## Matching a target minimum direct gap among crystals of space group Imm2

Question: which of 9 crystals of space group Imm2 reaches a minimum direct gap of 0.94 eV, within 0.04 eV? Candidates are taken one by one and calculated with WC in GPAW 26.7.0. Before these calculations, the structures had been relaxed with PBEsol.

The table below gives the known mean atomic mass of each candidate.

| candidate | mean atomic mass (u) |
|---|---|
| Si2GeSnO8 | 31.3 |
| Al2GaIn2As5 | 72.8 |
| Ga2InP3 | 57.9 |
| AlGaInAs3 | 72.7 |
| Zn2HgS3 | 71.3 |
| Al2GaIn2Sb5 | 96.2 |
| Cd3Se2S | 87.9 |
| Al2GaIn2P5 | 50.8 |
| Si5Ge | 35.5 |

The choice is guided by a trend seen earlier for crystals of space group Imm2. Those with a higher mean atomic mass mostly show a smaller minimum direct gap.

For Cd3Se2S, the first candidate, the result is 0.56 eV. That is below the target, so the next candidate has a lower mean atomic mass: Al2GaIn2As5, at 72.8 u. It gives 0.49 eV. Contrary to the rule of thumb, Al2GaIn2As5 lands further from the target. The mean atomic mass is clearly not all that counts. We continue. Since the value lies below the target, we take Ga2InP3, whose mean atomic mass is lower at 57.9 u. Its result is 1.22 eV. From the last two results, a straight line meets the target at a mean atomic mass of roughly 63.6 u. Among those left, Zn2HgS3 is nearest with 71.3 u, and its result is 0.92 eV. That matches the target 0.94 eV within the tolerance, and the search ends after four runs.